To find a crystal with a band gap of 3.624 eV within 0.200 eV among 13 crystals that contain nitrogen, candidates are calculated one after another with r2SCAN+D4 in VASP 6.6.1. All structures were first relaxed with PBEsol and then used for these calculations.

Known values of mean atomic mass for the candidates are as follows.

| candidate | structure | mean atomic mass (u) |
|---|---|---|
| Al3GaInB3N8 | Pm | 25.6 |
| GaAlN2 | R3m | 31.2 |
| GaN | rock salt | 41.9 |
| Al5InN6 | P3m1 | 27.8 |
| Si3N4 | Fd-3m | 20.0 |
| La4Ga2N5 | C2/m | 69.6 |
| GaIn3N4 | Pm-3m | 58.8 |
| Sr2CN2Cl2 | C2/m | 40.9 |
| La2I2NCl | P-4m2 | 96.8 |
| AlB2N3 | Imm2 | 15.1 |
| GaIn3N4 | P3m1 | 58.8 |
| Al5GaN6 | P3m1 | 24.1 |
| Si3N4 | P6_3/m | 20.0 |

Earlier results for crystals that contain nitrogen show that those with a higher mean atomic mass mostly have a smaller band gap, and this guides the choice of candidates.

First, GaIn3N4 (P3m1) is calculated, giving a band gap of 0.299 eV. A value that is too low calls for a lower mean atomic mass, so AlB2N3, whose mean atomic mass is 15.1 u, is calculated next, giving 3.583 eV. With this result the crystal sought is found, and no further candidates are examined.